Which of 13 crystals that contain antimony had a mean nearest-neighbour distance of 2.10 Å, within 0.03 Å? To find out, we calculated the mean nearest-neighbour distance of one candidate at a time, using PBE in CP2K.

The mean atomic mass of each candidate was known beforehand and is listed below.

| candidate | mean atomic mass (u) |
|---|---|
| AlSbP2 (R3m) | 53 |
| AuSn2Sb2 (Aea2) | 136 |
| AlIn5Sb3N3 (Pm) | 84 |
| In2BSb3 (Imm2) | 101 |
| ScAlSb2 (R3m) | 79 |
| Ga3SbAs2 (P3m1) | 80 |
| GaInSb2 (R3m) | 107 |
| Mg3SbAs (Pmm2) | 54 |
| Ga2InSbAs2 (Imm2) | 88 |
| PbBiSbO6 (P312) | 70 |
| Li4YSbO6 (C2) | 28 |
| Na4NbSbAs4 (I222) | 61 |
| TlSbTe2 (R-3m) | 145 |

Our choice was guided by earlier results for crystals that contain antimony. In those, a higher mean atomic mass had mostly come with a larger mean nearest-neighbour distance.

We began with PbBiSbO6 and obtained a mean nearest-neighbour distance of 2.14 Å.

Too high. We moved to a crystal with a lower mean atomic mass and chose Na4NbSbAs4, at 61 u. Its result was 2.72 Å.

Here the rule of thumb failed: the result for Na4NbSbAs4 was further from the target than before. Other things besides the mean atomic mass played a part, so we went on. We were above the target. Following the rule of thumb, we tried Li4YSbO6, whose mean atomic mass of 28 u is lower. The result was 2.08 Å.

That was close enough, and we had found the crystal we were after.